### Screening of crystals that contain silver for a chosen density

We seek, among 11 crystals that contain silver, a crystal whose density equals 9.9 g/cm³ to within 0.3 g/cm³. Each candidate is computed in turn with SCAN in VASP. Each candidate's mean atomic mass, available beforehand, is tabulated below.

```
candidate           mean atomic mass (u)
AlAg (CsCl type)                   67.43
AgCl (rock salt)                   71.66
Sc2AlAg (F-43m)                    56.19
SrGa2Ag3 (P6/mmm)                  91.78
Rb2AgBiCl6 (Fm-3m)                 70.05
LaAg (CsCl type)                  123.39
TaAg (CsCl type)                  144.41
ScAg (CsCl type)                   76.41
YAgO3 (P6_3cm)                     48.95
InAgPCl (P-6m2)                    72.28
AgRu (WC type)                    104.47
```

For crystals that contain silver, earlier results show that a higher mean atomic mass mostly goes with a higher density. This trend guides the choice of the next candidate.

The first candidate, Rb2AgBiCl6, gives a density of 3.8 g/cm³. Next is LaAg, whose mean atomic mass of 123.39 u is higher. Its result is 7.5 g/cm³. Since the value is too low, TaAg is tried next, having a higher mean atomic mass of 144.41 u. It yields 13.9 g/cm³. The search concluded without a match. Based on the results obtained and the rule guiding the selection, the desired crystal should have a mean atomic mass between 123.39 u and 144.41 u, yet none of the remaining untried candidates falls within this range. The closest computed value, 7.5 g/cm³, was found for LaAg.